Dependence of the density of SiPbP2 (R3m) on pressure

The aim is to find the pressure at which the density of SiPbP2 (R3m) reaches 5.27 g/cm³, within 0.02 g/cm³. This is determined by calculations with PET-OMAD-S+D3(BJ) in UPET. Calculations are available only at 0, 1, 2 and 4 GPa.

The search was started at 0 GPa, where a value of 5.13 g/cm³ was obtained. It is known that pressure raises the density. Because the current value is too low, 2 GPa was chosen next, and it yielded 5.38 g/cm³. From a straight line through the last two points, the target is expected at approximately 1.1 GPa, so the nearest available setting, 1 GPa, was used next, giving 5.26 g/cm³. This is within the tolerance of the target, and the search was ended after three runs.